The question in this part is which of 10 crystals that contain antimony has a minimum direct gap of 1.52 eV, within 0.05 eV, where the minimum direct gap is calculated for one candidate at a time with PBE in VASP. For each of the candidates, the volume per atom had already been calculated previously, and the values are listed below.

```json
[
  {"candidate": "Al2GaSbN2", "structure": "P2_1", "volume per atom (Å³)": 15.282},
  {"candidate": "AlB4SbAs4", "structure": "Cm", "volume per atom (Å³)": 16.568},
  {"candidate": "AgSbF4", "structure": "R-3m", "volume per atom (Å³)": 15.667},
  {"candidate": "NbFeSb", "structure": "half-Heusler", "volume per atom (Å³)": 17.586},
  {"candidate": "Ta3SbO10", "structure": "Pmm2", "volume per atom (Å³)": 12.797},
  {"candidate": "Na3Sb", "structure": "P6_3/mmc", "volume per atom (Å³)": 29.747},
  {"candidate": "InGe2SbTe5", "structure": "Cm", "volume per atom (Å³)": 32.731},
  {"candidate": "AgSbSe2", "structure": "P3m1", "volume per atom (Å³)": 30.950},
  {"candidate": "AlGaBSb3", "structure": "C222_1", "volume per atom (Å³)": 25.648},
  {"candidate": "Al5SbAs4", "structure": "R3m", "volume per atom (Å³)": 24.823}
]
```

The choice of candidates was guided by earlier results for crystals that contain antimony, which show that those with a larger volume per atom mostly have a smaller minimum direct gap.

I started with Na3Sb, and its minimum direct gap comes out as 0.40 eV.

Since the result is too low, I chose a crystal with a smaller volume per atom next, namely NbFeSb (17.586 Å³), and it gives 1.17 eV.

The result is too low, which points to a smaller volume per atom. The next candidate is therefore Ta3SbO10, with a volume per atom of 12.797 Å³, and it gives 1.55 eV.

That is within the tolerance, which identifies this crystal as the one being searched for.